# Finding the strain along [11-20] under uniaxial stress at which V2N (P-31m) reaches a target uniaxial stress

Using UPET 0.3.1 with PET-OMAD-S, the search determines the strain along [11-20] under uniaxial stress at which the uniaxial stress of V2N (P-31m) equals 3.206 GPa, within a tolerance of 0.300 GPa. Runs are possible only at the following settings: -1, -0.5, +0.5 and +1 %.

The initial run is made at −1 % and returns −3.188 GPa.

The value obtained so far is too low. Because more stretching needs more tensile stress, the search moves to +0.5 %, which gives 1.473 GPa.

The linear estimate from the last two runs is about +1.06 %. Taking the nearest available setting, +1 %, the calculation gives 3.028 GPa.

The target is met at +1 %, with 3.028 GPa, and the workflow finishes after three runs.

The table below lists every run described above, in the order in which it was made.

| strain (%) | uniaxial stress (GPa) |
|---|---|
| −1 | −3.188 |
| 0.5 | 1.473 |
| 1 | 3.028 |